### Screening films that contain gallium by electron affinity

We search 12 films that contain gallium for an electron affinity of 4.60 eV, allowing 0.05 eV. One candidate at a time is calculated with r2SCAN in VASP 6.6.1. Previous calculations supply the band gap for all candidates. They are collected in the following table.

```
candidate,crystal structure,film,band gap (eV)
Al3GaP2N2(11-20),P3m1,8.7 Å,1.368
Ga2BSbAs2(11-20),P3m1,5.8 Å,0.251
AlGa3PN3(010),Cm,5.0 Å,1.698
Al4GaSb5(100),Imm2,8.7 Å,0.985
GaInAsN(11-20),P3m1,7.5 Å,0.832
AlGa2As2P(010),Cm,4.0 Å,2.126
GaInAg2Se4(100),I-4,6.0 Å,0.968
Al2GaInSb2P2(010),Cm,10.4 Å,1.025
GaIn3Te4(100),I-42m,8.3 Å,0.751
GaAlAs2(100),Pmn2_1,6.0 Å,0.622
Ga3InSb2As2(11-20),P3m1,8.6 Å,1.285
Al3GaInP5(11-20),R3m,3.9 Å,2.472
```

For films that contain gallium, earlier results link band gap and electron affinity: where the band gap is larger, the electron affinity is mostly smaller. This trend guides the choice.

1. Starting with Al3GaP2N2(11-20), the electron affinity comes out as 3.92 eV.
2. The result is too low. With a smaller band gap of 0.622 eV, GaAlAs2(100) is next and gives 4.85 eV.
3. A straight line through the last two points reaches the target at a band gap near 0.823 eV. Closest among the rest is GaInAsN(11-20), with 0.832 eV, giving 4.46 eV.
4. Joining the last two results by a straight line gives a band gap of about 0.757 eV. Among those left, GaIn3Te4(100), at 0.751 eV, is nearest. Its result is 4.59 eV.

This is the crystal sought. It was found after four runs.